**Na4TeO5 (P-1): the pressure required for a prescribed lattice parameter a**

Calculations at the PET-OMat-S+D3(BJ) level in UPET 0.3.1 were used to locate the pressure at which Na4TeO5 (P-1) attains a lattice parameter a of 5.404 Å, to within 0.010 Å. Runs can be carried out only at 0, 4, 8, 12 and 16 GPa, with no intermediate settings.

Starting at 0 GPa, we obtain 5.679 Å. With the current value too high, the choice of the next setting follows from the fact that pressure usually shortens the lattice parameters. Accordingly, 8 GPa is calculated next and yields 5.511 Å. The linear estimate based on the last two runs is about 13.1 GPa, and the closest setting that can be used, 12 GPa, gives 5.453 Å. From a straight line through the last two points, the target should lie at roughly 15.4 GPa. The run at 16 GPa, the nearest setting available, yields 5.403 Å. The result lies close enough to 5.404 Å to fall within the tolerance, and no further runs are needed.